Search across 10 films with (11-20) faces. Target electron affinity: 4.310 eV ± 0.090 eV. Each candidate is run with PBE+D4 in VASP. All structures were relaxed with PBEsol before these calculations.

For each candidate, band gap is already known from earlier calculations:

| candidate | crystal structure | film | band gap (eV) |
|---|---|---|---|
| AlBBiAs(11-20) | R3m | 7.9 Å | 0.4 |
| K2ZnCdBi2(11-20) | P-6m2 | 9.6 Å | 0.6 |
| InN(11-20) | wurtzite | 3.5 Å | 1.1 |
| K3Ca3C3S2O7F3(11-20) | – | 8 Å, S at the surface | 3.4 |
| KNaI2(11-20) | R-3m | 9.4 Å | 3.5 |
| In2AsP(11-20) | R3m | 6.3 Å | 0.5 |
| MgCdTe2(11-20) | R3m | 9.2 Å | 2.0 |
| GaInAsP(11-20) | P3m1 | 4.1 Å | 1.7 |
| CaAl2Si2(11-20) | P-3m1 | 8.3 Å | 0.4 |
| K3Ca3Se2C3O7F3(11-20) | – | 8 Å, Se at the surface | 2.8 |

The choice follows a trend seen before in films with (11-20) faces. A larger band gap there mostly means a smaller electron affinity.

Starting point MgCdTe2(11-20), result 3.579 eV. This lies below the target. A crystal with a smaller band gap is tried next: InN(11-20), at 1.1 eV. The result is 4.363 eV. Match found after two runs: this is the crystal that was sought.